## Picking a crystal with a set electron affinity from sheets that contain chlorine

To find a crystal among 10 sheets that contain chlorine with an electron affinity of 1.73 eV (within 0.10 eV), I calculated candidates one at a time using HSE06@PBE in GPAW. The crystal structures had been relaxed with rev-vdW-DF2 before these calculations.

Earlier calculations give the band gap of every candidate, listed below.

```
candidate	form	band gap (eV)
CdSnCl4	2 layers	3.8
PbCl2	parallel, Cl over Pb	4.0
Ag2ReCl6	2 layers	2.5
GeSnPCl	single layer	1.6
Ge2NCl	2 layers	1.3
MoCl3	2 layers	1.7
WCl2O2	single layer	3.3
CaCl2	2 layers	7.2
ZnCl2	2 layers	5.8
MgCl2	4 layers	7.0
```

For sheets that contain chlorine, earlier results suggest that a larger band gap usually comes with a smaller electron affinity, so the choice follows that trend.

1. A first run on WCl2O2 yields 5.67 eV.
2. That is too high, so a crystal with a larger band gap comes next: CaCl2, whose band gap is 7.2 eV. It gives 1.77 eV.

With that, the search is over, since this crystal meets the target within tolerance.